## The volume per atom of Ge3N4 (Fd-3m) as a function of strain along [001] under uniaxial stress

We seek the strain along [001] under uniaxial stress that brings the volume per atom of Ge3N4 (Fd-3m) to 9.97 Å³. The tolerance is 0.01 Å³. Calculations use PBEsol in GPAW 26.7.0. Calculations are available only at -1.5, 0, +1.5 and +3 %.

Run one uses 0 % and gives 10.02 Å³.

So far the value is too high. The next setting is -1.5 %, chosen because stretching a crystal usually gives it more volume. It gives 9.96 Å³. The tolerance is met, and the search ends here.